The question is at which biaxial strain in the (001) plane the mean nearest-neighbour distance of Cu2ZnSnSe4 (I-42m) reaches 2.439 Å, within 0.001 Å, and PET-OMat-S+D3(BJ) calculations in UPET are used to find it. The choice is restricted to -1.2, 0, +1.2 and +2.4 %, since those are the only settings at which runs can be made.

At 0 %, the first result is 2.427 Å.

Because stretching a crystal usually moves its atoms apart, a result that is too low points toward +2.4 %. Running that setting gives 2.439 Å. That falls within the tolerance, so no further runs are needed.